For LaB6 (Pm-3m), we searched for the pressure at which the lattice parameter a equals 4.1348 Å to within 0.0030 Å, using r2SCAN as implemented in the unnamed code. Runs could be performed only at 0, 2.5, 5 and 10 GPa.

The search begins at 0 GPa, with a result of 4.1528 Å. Our value is too high. We know that pressure usually shortens the lattice parameters, so the next setting to try is 5 GPa, and it yields 4.1163 Å. The linear estimate based on the last two runs is about 2.5 GPa. At 2.5 GPa, the nearest setting available, the result is 4.1341 Å. With this, the target of 4.1348 Å is met within the tolerance, and the search is finished after three runs.